Dependence of the volume per atom of AlGa2InO6 (R3) on biaxial strain in the (0001) plane

For AlGa2InO6 (R3), the biaxial strain in the (0001) plane was sought at which the volume per atom equals 10.191 Å³ to within 0.030 Å³, using MACE 0.3.16 with MACE-MPA-0. The runs are restricted to the settings -4.5, -3, -1.5 and 0 %.

The search was started at -4.5 %, where a value of 9.826 Å³ was obtained.

As the result is too low and stretching a crystal usually gives it more volume, the search was moved accordingly. With -1.5 %, 10.210 Å³ was obtained.

This lies within the tolerance, and the search was completed.

An exact value of 10.191 Å³ would be expected at approximately -1.65 %, by interpolation between the runs.